A band gap of 0.7 eV, within 0.1 eV, is the target of this search among 13 crystals of space group I-42m that contain sulfur. For each candidate, the band gap is obtained from a separate LDA calculation in VASP 6.6.1. The following table lists the volume per atom of every candidate, as known from earlier calculations.

```
candidate,volume per atom (Å³)
NaAg2PS4,20.922
TiCu4S4,16.220
NaAg2AsS4,22.079
GaIn3S4,22.341
NaAg2SbS4,23.710
NaAg2BiS4,24.502
Zn2GeS4,19.916
NaNbAg2S4,22.794
Zn2AlAgS4,19.408
ZnCu2SiS4,17.130
ZrZnCu2S4,18.854
ZnCu2PbS4,19.614
Li3PS4,18.334
```

Candidates are selected using a trend found in earlier results for crystals of space group I-42m that contain sulfur: those with a larger volume per atom mostly have a smaller band gap.

1. The search starts with Zn2AlAgS4, which gives 1.9 eV.
2. This result is above the target, so a crystal with a larger volume per atom is taken next: NaNbAg2S4, whose volume per atom is 22.794 Å³. It gives 0.7 eV.

This is within the tolerance around the target of 0.7 eV, so this crystal is the one sought. The search is ended after two runs.